Sought is a crystal among 12 films that contain thorium whose electron affinity is 1.1 eV (within 0.1 eV). Candidates are calculated one after the other with r2SCAN, using the unnamed code. For reference, band gap is listed below for all candidates, taken from calculations made earlier.

```
candidate          crystal structure                     film  band gap (eV)
ThNa2F6(10-10)                 P-62m                   10.4 Å          7.241
ThSbTe(100)                   P4/nmm                    8.8 Å          0.558
ThSeO(100)                    P4/nmm                    4.0 Å          3.213
ThSiO4(110)                 I4_1/amd                    7.6 Å          4.618
ThBaTe4(110)                    C2/m                    5.7 Å          1.374
ThGeO4(001)                   I4_1/a                    8.6 Å          4.516
Th2CeO6(001)                    Immm                    5.8 Å          1.761
ThTi2O6(010)                    C2/m                    3.8 Å          3.809
ThHfSi2O8(100)                 I-4m2                    3.4 Å          4.256
Th5Si5S4O16(110)                   –   13 Å, S at the surface          2.535
Th5Si5Se4O16(110)                  –  13 Å, Se at the surface          1.998
ThAgPO(100)                   P4/nmm                    4.0 Å          0.471
```

The candidates were chosen with the help of a trend seen in earlier results for films that contain thorium: where the band gap is larger, the electron affinity is mostly smaller.

A first calculation for Th5Si5S4O16(110) yields 3.7 eV. Too high a value is found, so the search moves to a larger band gap. For ThNa2F6(10-10), with 7.241 eV, 1.1 eV is obtained. The target of 1.1 eV is met within the tolerance, so this crystal is the one that was looked for.